### Going through crystals that contain aluminium for one with the wanted electronic permittivity

This search goes through 11 crystals that contain aluminium looking for an electronic permittivity of 2.0 (tolerance 0.3). Each candidate is calculated on its own, using PBEsol in Quantum ESPRESSO.

From earlier calculations we already know the minimum direct gap for every candidate. Here they are:

```
candidate	minimum direct gap (eV)
ScAl3N4 (Pm-3m)	2.0
AlGa2InP4 (P-4m2)	1.4
YAl2InN4 (P3m1)	1.3
AlN (NiAs type)	5.1
LiMgAlF6 (P312)	7.6
RbKAl2F8 (Cmmm)	7.1
Na2LiAlH6 (Fm-3m)	2.6
LiAlS2 (R3m)	1.6
Al2Ga2AsP3 (Amm2)	1.3
Sc2AlInN4 (I-4m2)	1.5
Al3GaO6 (R3)	4.9
```

Earlier work on crystals that contain aluminium suggests a rule of thumb: where the minimum direct gap is larger, the electronic permittivity is mostly lower. We follow it here.

First candidate: Na2LiAlH6, with an electronic permittivity of 3.8. The last result is above the target, so the search moves to a larger minimum direct gap. Al3GaO6, with 4.9 eV, gives 3.5. Too high, so we chose RbKAl2F8, with a larger minimum direct gap of 7.1 eV. It gives 2.1. This is the crystal we were looking for, found after three runs.